## Search among crystals that contain nitrogen for a target minimum direct gap

The question addressed was which of 13 crystals that contain nitrogen would have a minimum direct gap of 2.0 eV with a tolerance of 0.1 eV. Calculations with AM05 in SIESTA were performed on one candidate at a time. Structural relaxation had been carried out separately, with PBE, prior to these calculations. The following table gives the mean atomic mass of each candidate, which was known before the search began.

| candidate | structure | mean atomic mass (u) |
|---|---|---|
| Li16Nb2N8O | R-3 | 15.74 |
| Sr2NF | R-3m | 52.06 |
| Y3Al2BN6 | P3m1 | 34.63 |
| ScAlInN3 | P3m1 | 38.13 |
| InAlN2 | P4/nmm | 42.45 |
| Sc3AlGa2N6 | Cm | 32.11 |
| Sc3AlGa2N6 | P3m1 | 32.11 |
| Sc3AlIn2N6 | P3m1 | 39.63 |
| YSc2InN4 | Pmm2 | 43.71 |
| Sc6InN7 | Immm | 34.47 |
| Sc3Al2InN6 | P4mm | 32.31 |
| Si5GeN8 | Pm | 23.22 |
| AlGaInN3 | P3m1 | 42.26 |

Earlier work on crystals that contain nitrogen had shown a general tendency for a higher mean atomic mass to accompany a smaller minimum direct gap, and the search followed this tendency. For Li16Nb2N8O, the first candidate, the calculated minimum direct gap was 3.5 eV. As the value exceeded the target, the next candidate was Sc3AlGa2N6 (Cm), whose mean atomic mass was higher at 32.11 u. The result was 2.4 eV. A linear estimate based on the last two results gave a mean atomic mass of about 38.06 u. The candidate ScAlInN3, with 38.13 u, was closest and resulted in 1.5 eV. A straight line through the last two results put the target at a mean atomic mass of about 34.79 u. Of the candidates left, Y3Al2BN6 came nearest, at 34.63 u, and it gave 1.9 eV. This crystal matched the target of 2.0 eV, and the search ended after four runs.